Identifying a crystal with a target shear modulus among crystals that contain nitrogen

Which of 13 crystals that contain nitrogen has a shear modulus of 203.33 GPa, within 8.00 GPa? We calculated the shear modulus with PBEsol in the unnamed code, one candidate at a time.

For each candidate, the formation energy is already available from earlier calculations and is given in the table below.

```
candidate          formation energy (eV/atom)
Zr2NbCN2 (P-3m1)                       −1.367
Ga3InN4 (I4/mmm)                       −0.006
In4PN3 (P-43m)                          0.081
Ti4CN3 (Pmmm)                          −1.698
Zr2HfAlN4 (I-4m2)                      −1.632
TiNbN2 (Pmm2)                          −1.437
TaNbN2 (Imm2)                          −1.306
InN (wurtzite)                          0.002
VMoN2 (Pmm2)                           −0.961
Ti2MoCN2 (I4mm)                        −1.124
Sc2GaIn2N5 (C2/m)                      −0.737
Sn3N4 (P6_3/m)                          0.224
YSc2In2N5 (P1)                         −1.083
```

Earlier results establish a tendency within crystals that contain nitrogen: those with a higher formation energy mostly have a lower shear modulus. The candidates were chosen with this in mind. The first candidate, YSc2In2N5, gives a shear modulus of 108.77 GPa. To raise the result, we selected a crystal with a lower formation energy: Ti4CN3, at −1.698 eV/atom. Its calculation yields 205.56 GPa. The result lies within the tolerance, and this crystal is therefore the one sought.